Among 12 crystals of space group P1, the search is for a crystal with a band gap of 3.5 eV, allowing 0.2 eV. Each candidate's band gap is computed in turn with AM05 in SIESTA 5.4.2. The following table gives the mean nearest-neighbour distance for every candidate, taken from earlier calculations.

```
candidate      mean nearest-neighbour distance (Å)
Zr3HfO8                                      2.080
La2B4BrClO8                                  1.679
AlGa2SbAs2                                   2.498
Cu4SiGeS6                                    2.211
Sr4Hf4Pb4BiAs                                2.916
Ag4SiGeS6                                    2.276
Al5GaSb2As4                                  2.501
In4As2PN                                     2.400
K8TiPbO8                                     2.269
Zr3HfSe8                                     2.655
SiO2                                         1.629
Zr3HfS8                                      2.517
```

The choice of candidates is guided by a trend seen in earlier results for crystals of space group P1, in which a larger mean nearest-neighbour distance is mostly accompanied by a smaller band gap.

Calculated first, In4As2PN has a band gap of 0.0 eV. Since the value is too low, the next candidate should have a smaller mean nearest-neighbour distance. La2B4BrClO8, with 1.679 Å, gives 3.9 eV. With the value above the target, Zr3HfO8 is chosen for its larger mean nearest-neighbour distance of 2.080 Å. Its result is 3.6 eV. That matches the target of 3.5 eV, so this crystal is the one being looked for.